Goal: a volume per atom of 10.519 Å³ (within 0.010 Å³) for W2MoC3 (P-6m2), to be reached by adjusting the strain along [11-20] under uniaxial stress. All runs used r2SCAN in VASP. Settings available for the runs: -1, 0, +1 and +2 %. Nothing in between could be run.

The first run, at 0 %, gave 10.435 Å³. Since the value was too low and stretching a crystal usually gives it more volume, the setting was moved to +2 %. That run gave 10.556 Å³.

A straight line through the last two runs reached the target at about +1.4 %. The nearest available setting was +1 %, which gave 10.495 Å³. Neither +1 % nor +2 % gave a result within the tolerance, although the target of 10.519 Å³ fell between them and no setting lay between the two. The nearest result was 10.495 Å³, from +1 %. Interpolating linearly between them gave an estimate of about +1.4 %.